There are 11 crystals of three elements to choose from. The aim is a maximum atomic spin moment of 0.99 μB, within 0.08 μB. Candidates are calculated one after the other with PBE in VASP.

The density of states near the Fermi level of each candidate is known from earlier calculations. The values are listed below.

```
candidate	structure	DOS within 0.2 eV of the Fermi level (states/eV per atom)
CoPdPt	P3m1	1.1
Fe2CoPt	Immm	1.0
CoNi2Cu4	Imm2	1.0
LaCo2P2	I4/mmm	0.7
FePt2Ir	Heusler	1.3
Co3Ni4Cu	P2/m	1.3
NdFe2Sb2	I4/mmm	1.5
Zr2CrB2	P4/mbm	0.7
Y2TiGe2	P4/mbm	0.8
Co8RhIr	P3m1	1.1
Co2RhIr	R-3m	1.5
```

Earlier results for crystals of three elements show a pattern. Those with a higher density of states near the Fermi level mostly have a larger maximum atomic spin moment. This guides the choice of candidates. The search starts with Co3Ni4Cu, which gives 1.70 μB. The value is too high. A lower density of states near the Fermi level is called for, so CoPdPt comes next (1.1 states/eV per atom). The result is 2.01 μB. The rule of thumb fails for CoPdPt. Its result lies further from the target. So the density of states near the Fermi level is only a partial guide, and the search continues. Since the value is above the target, Y2TiGe2 is chosen next for its lower density of states near the Fermi level of 0.8 states/eV per atom. It yields 1.02 μB. With this result the target is met. The search ends here.